For TiWN (P3m1), I want to know at which strain along [0001] under uniaxial stress the density of states near the Fermi level equals 0.443 states/eV per atom to within 0.005 states/eV per atom. I run VASP with PBE at a series of settings to find out. Runs are possible only at -3, -1.5, 0, +1.5 and +3 %, so the answer has to come from these settings.

At 0 % I get 0.428 states/eV per atom. The value is below the target, and with a single point I cannot tell which way to move. I tried +3 % next and got 0.480 states/eV per atom. From a straight line through the two most recent points, the target should be near +0.9 %. Running at +1.5 %, the closest available setting, gives 0.453 states/eV per atom. The results for 0 % and +1.5 %, two neighbouring settings, bracket the target of 0.443 states/eV per atom, but both are outside the tolerance, so the search ends without a match. My closest result is 0.453 states/eV per atom, for +1.5 %. A straight line between the two results meets the target at about +0.9 %.

The following table gathers the runs discussed above, listed in the sequence in which I performed them.

| strain (%) | DOS within 0.2 eV of the Fermi level (states/eV per atom) |
|---|---|
| 0 | 0.428 |
| 3 | 0.480 |
| 1.5 | 0.453 |